The aim is to identify, from 10 crystals of space group R-3c that contain oxygen, a crystal whose band gap equals 6.24 eV with a tolerance of 0.20 eV. Candidates are calculated one after another with RPBE in GPAW 26.7.0. The crystal structures had previously been relaxed with PBEsol.

Each candidate is listed below together with its mean atomic mass, which is known beforehand.

| candidate | mean atomic mass (u) |
|---|---|
| V2O3 | 29.98 |
| Ba4ZrO6 | 66.96 |
| MgCO3 | 16.86 |
| ZrPb4O6 | 92.37 |
| Y2O3 | 45.16 |
| In2O3 | 55.53 |
| Ga2O3 | 37.49 |
| Al2O3 | 20.39 |
| LiBiO3 | 52.78 |
| Sc2O3 | 27.58 |

Earlier results for crystals of space group R-3c that contain oxygen indicate that those with a higher mean atomic mass mostly have a smaller band gap, and this trend guides the choice of candidates.

The first candidate, V2O3, gives a band gap of 0.00 eV.

With the value too low, a lower mean atomic mass is sought, and Al2O3 (20.39 u) is selected. It returns 6.23 eV.

This crystal thus satisfies the target, and the search ends after two runs in total.